The aim is to find the pressure at which the minimum direct gap of MgZn2O3 (P6_3mc) reaches 1.37 eV, to within 0.01 eV. This is answered with PBEsol calculations in VASP 6.6.1. Calculations can be run only at the following settings: 0, 3, 6 and 12 GPa.

At 0 GPa, the starting point, the result is 1.29 eV. Next is 3 GPa, which gives 1.34 eV. It was chosen because the first run, at an extreme of the range, gave a value below the target, so only one side of the range was left to search. Fitting a straight line to the last two results puts the target at roughly 4.8 GPa. The closest setting that can be used is 6 GPa, and it gives 1.37 eV. The result is within tolerance, which concludes the search.